**Screening films that contain iron by net spin moment per atom**

We look for a crystal among 11 films that contain iron whose net spin moment per atom is 2.13 μB, within 0.07 μB. The net spin moment per atom is calculated with LDA, using VASP, for one candidate after the other. For the structure relaxation, PBEsol was used, which is not the method behind the values shown here. Earlier calculations give the density of states near the Fermi level for every candidate, as shown in the following table.

\begin{tabular}{lrrr}
\hline
candidate & crystal structure & film & DOS within 0.2 eV of the Fermi level (states/eV per atom) \\
\hline
FePdSi4(11-20) & R-3m & 3.8 Å & 0.571 \\
Mn2FeNi(110) & P4mm & 3.5 Å & 1.382 \\
Fe3Si(110) & Fm-3m & 3.9 Å & 1.189 \\
Fe3Sn(0001) & P6\_3/mmc & 8.5 Å & 0.764 \\
Fe3Ge(0001) & P6\_3/mmc & 8.3 Å & 1.036 \\
LiTiFePt(110) & F-43m & 6.2 Å & 1.071 \\
FeB(001) & Pnma & 4.0 Å & 0.584 \\
Mn2FeSn(100) & Ama2 & 4.2 Å & 1.299 \\
FePt(110) & P4/mmm & 9.5 Å & 0.954 \\
Fe2PdPt(110) & Pmmm & 6.5 Å & 0.947 \\
Fe2NiPt(110) & Pmmm & 6.3 Å & 0.974 \\
\hline
\end{tabular}

For films that contain iron, a higher density of states near the Fermi level has mostly gone together with a larger net spin moment per atom in earlier results, and this helps us decide which candidate to try.

1. A first calculation for Fe2PdPt(110) gives 1.66 μB.
2. Since the result is below the target, we look for a higher density of states near the Fermi level. LiTiFePt(110), at 1.071 states/eV per atom, gives 0.32 μB.
3. The result for LiTiFePt(110) went the wrong way, despite the rule of thumb. The density of states near the Fermi level alone does not settle the question, so we keep searching. Since the result is below the target, we look for a higher density of states near the Fermi level. Mn2FeNi(110), at 1.382 states/eV per atom, gives 2.59 μB.
4. Drawing a straight line through the previous two points, the target should be near a density of states near the Fermi level of 1.319 states/eV per atom. The nearest remaining candidate is Mn2FeSn(100), at 1.299 states/eV per atom, which gives 2.13 μB.

This crystal is the one we were looking for, so the search ends after four runs.